### Choice of a crystal among single layers that contain tellurium by electron affinity

An electron affinity of 3.77 eV, within 0.05 eV, is the target for a search among 13 single layers that contain tellurium. The calculations use r2SCAN in the unnamed plane-wave code, one candidate after another. Earlier calculations give the band gap of each candidate:

```
candidate	band gap (eV)
BiSbTe2S	1.08
Zr4TeSe3S4	0.61
BiSbTeSeS	1.29
W3Te2Se4	1.44
Ga3Te2S	2.02
ThTe2I2	1.77
Ge3BiSb5Te12	0.91
BiTeCl	2.17
In4Te2SeS	1.75
Sc3AsTe5Se	0.60
Bi5SbTe2Se7	1.05
Bi2Sb4Te6Se3	0.83
Bi2Sb2Te3Se3	0.89
```

For single layers that contain tellurium, earlier results link a larger band gap to a smaller electron affinity in most cases. The choice of the next candidate follows this trend.

For the first candidate, Bi2Sb2Te3Se3, the electron affinity comes out as 4.59 eV. The result is too high. A crystal with a larger band gap follows, ThTe2I2 at 1.77 eV, and gives 3.95 eV. A linear estimate from the last two results points to a band gap of about 2.02 eV. The closest remaining candidate is Ga3Te2S, at 2.02 eV, which gives 3.49 eV. After three runs, no crystal has been found. The results and the guiding rule place the band gap of the wanted crystal between 1.77 eV and 2.02 eV. None of the remaining candidates has a band gap in this interval. The nearest value, 3.95 eV, belongs to ThTe2I2.